# ZnS (zinc blende): minimum direct gap against shear strain between [001] and [110]

The goal is a minimum direct gap of 3.385 eV for ZnS (zinc blende), within 0.010 eV. The setting varied is the shear strain between [001] and [110]. Calculations use G0W0@PBE in VASP 6.6.1. The crystal structures were relaxed beforehand with PBEsol. Only the settings 0, +2.25, +4.5 and +6.75 % are available for runs.

A first calculation is made at +6.75 %. It returns 3.122 eV.

An extreme setting was used first. Its result is too low. This leaves the settings on one side only. The workflow selects +2.25 % from them and obtains 3.316 eV.

A linear estimate from the last two runs puts the target near +0.6 %. The closest setting that can be used is 0 %. It gives 3.387 eV.

The result is close enough to the target. The search finishes after three runs.